### Tuning the lattice parameter c of Zr2Hf3O10 (R-3m) by pressure

The question addressed here is what pressure gives Zr2Hf3O10 (R-3m) a lattice parameter c of 43.4299 Å, allowing a deviation of 0.0400 Å. It is answered by calculations with PBEsol in VASP 6.6.1. Only the following settings can be computed: 0, 4, 8, 12 and 16 GPa.

At 0 GPa, the initial calculation yields 43.6386 Å. The result up to this point is too high. Given that pressure usually shortens the lattice parameters, the setting 8 GPa is taken next, and it gives 43.2271 Å.

According to a straight line through the last two values, the target should be met at roughly 4.1 GPa. The run at 4 GPa, the nearest setting available, gives 43.4265 Å. This agrees with the target of 43.4299 Å within the tolerance, and the search ends after three runs.